Which strain along [110] under uniaxial stress gives Ca3SbAs (Pm-3m) the uniaxial stress we want?

At which strain along [110] under uniaxial stress does the uniaxial stress of Ca3SbAs (Pm-3m) reach −0.6 GPa, within 0.1 GPa? I answer this with PET-OMat-S calculations in UPET. For this exercise, runs are possible at -2.4, -1.2, +1.2 and +2.4 % only.

At +2.4 %, the first result is 1.1 GPa.
With the value too high, I look at what we know: more stretching needs more tensile stress. This points me to −1.2 %, and that run gives −0.5 GPa.
Close enough: the search finishes here, after two runs in total.